The question here is which of 12 films with (110) faces that contain oxygen has a surface energy of 0.93 J/m², within 0.04 J/m². We calculate the surface energy one candidate at a time with PET-OMAD-S in UPET 0.3.1. From earlier calculations, we already know the mean nearest-neighbour distance of each candidate:

| candidate | crystal structure | film | mean nearest-neighbour distance (Å) |
|---|---|---|---|
| ZnCdO2(110) | P4/mmm | 9.0 Å | 2.164 |
| ZrTi2N2O(110) | I4mm | 4.4 Å | 2.092 |
| SiO2(110) | I-42d | 12.5 Å | 1.600 |
| Lu2Si2O7(110) | C2/m | 5.3 Å | 1.730 |
| CdO(110) | zinc blende | 5.5 Å | 2.106 |
| In2Ge2O7(110) | C2/m | 10.6 Å | 1.830 |
| LiCuO(110) | I4/mmm | 6.0 Å | 1.863 |
| YVO4(110) | I4_1/amd | 5.0 Å | 1.793 |
| HfTiO4(110) | Pmc2_1 | 3.6 Å | 1.866 |
| AlGaO3(110) | C2/m | 5.8 Å | 1.803 |
| ZnBeO2(110) | I-42d | 7.6 Å | 1.677 |
| Li2SiO3(110) | Cmc2_1 | 9.2 Å | 1.692 |

To choose the next candidate, we lean on earlier results for films with (110) faces that contain oxygen, which show that those with a larger mean nearest-neighbour distance mostly have a lower surface energy.

We start with ZnBeO2(110), and its surface energy comes out as 1.26 J/m². The result exceeds the target. The next choice, AlGaO3(110), has a larger mean nearest-neighbour distance of 1.803 Å and gives 1.22 J/m². Too high. HfTiO4(110), whose mean nearest-neighbour distance is 1.866 Å, is larger in mean nearest-neighbour distance and gives 0.46 J/m². A straight line through the two latest results crosses the target at a mean nearest-neighbour distance of about 1.827 Å. So we pick In2Ge2O7(110), with 1.830 Å, and get 0.94 J/m². This result is close enough to 0.93 J/m², which makes it the crystal we were after.